Calculations with PBEsol, performed in VASP, are used to determine the pressure at which Ba3ZrTi2O9 (Pmm2) attains a volume per atom of 12.9 Å³, within 0.1 Å³. Calculations can be carried out only at the following settings: 0, 1.5, 3 and 6 GPa.

Starting at 0 GPa, the calculation gives 13.4 Å³.

At this stage the result was too high. It is known that pressure lowers the volume per atom. Accordingly, the search moved to 3 GPa, where the calculated value was 13.2 Å³.

A linear estimate from the last two runs places the target near 7.5 GPa. The closest available setting is 6 GPa, which gives 12.9 Å³.

This result lies within the tolerance, and the search ended.